This section determines the thickness of a film with (100) faces that brings the minimum direct gap of In4SeS5 (C2) to 0.865 eV, to within 0.006 eV, using PBE as implemented in VASP. Calculations are available only at the settings 4.9, 9.7, 14.6 and 19.5 Å.

The first run, at 19.5 Å, gives 0.453 eV. The result of the first run, made at an end of the range, is too low. Only settings on one side are left, and 9.7 Å comes next, giving 0.866 eV. This is close enough to the target of 0.865 eV, and the search stops.